Using r2SCAN in the unnamed code, we look for the biaxial strain in the (001) plane at which the band gap of SiCN2 (Pmn2_1) equals 2.10 eV to within 0.01 eV. Keep in mind that calculations are available only at 0, +1, +2 and +3 %, so the answer has to be one of these settings.

The calculation at +1 % comes out at 1.99 eV.

Too low. To learn which direction helps, we make a second run at +3 % and obtain 2.10 eV.

This is within the tolerance, so the search stops here.